# Tuning the band gap of Zn5CdO6 (R3) by share of Zn replaced by Mg

The band gap of Zn5CdO6 (R3) is to reach 3.860 eV, within 0.080 eV, by a suitable choice of share of Zn replaced by Mg. Calculations with HSE06@PBE in GPAW find it. Before these calculations, the crystal structures were relaxed with PBEsol. Runs are possible only at 0, 20, 60, 80 and 100 %.

We begin at 20 % and obtain 2.613 eV. One run below the target fixes no direction, so a second is made at 60 %, giving 3.262 eV. Drawing a straight line through the last two points puts the target near 97 %. We run the nearest setting, 100 %, and get 3.869 eV. Close enough to 3.860 eV, within the tolerance. Done.